### Pressure as a means of adjusting the band gap of ZnS (wurtzite)

Calculations with r2SCAN in Quantum ESPRESSO were used to find the pressure at which ZnS (wurtzite) has a band gap of 2.804 eV, within 0.020 eV. The geometries come from an earlier relaxation with PBEsol. Runs can be performed at 0, 2.5, 5 and 7.5 GPa, and at no other setting.

The starting point was 2.5 GPa, which gave 2.943 eV. The result exceeded the target. A second run at 7.5 GPa was needed to see which way to move, and it gave 3.174 eV.

A straight line through the last two runs reaches the target at about -0.5 GPa. The nearest available setting is 0 GPa, which gave 2.807 eV. This lies within the tolerance of the target value. No further runs are needed.

A complete record of the runs, in the order in which they were made, is given in the table below.

| pressure (GPa) | band gap (eV) |
|---|---|
| 2.5 | 2.943 |
| 7.5 | 3.174 |
| 0 | 2.807 |